For TaVSiC (R3m), the question was at which strain along [0001] under uniaxial stress its density would equal 9.03 g/cm³, to within 0.01 g/cm³. Runs with LDA in VASP 6.6.1 were made to answer it. Only the settings -2, -1, 0, +1 and +2 % were available for the runs.

The first value obtained, at −1 %, was 9.10 g/cm³.
The result up to this point had been too high. As stretching a crystal usually lowers its density, +1 % lay on the side that should correct this, and it gave 9.06 g/cm³.
A straight line through the last two runs reached the target at about +2.5 %. The nearest available setting was +2 %, which gave 9.03 g/cm³.
This met the target within the tolerance, which concluded the search.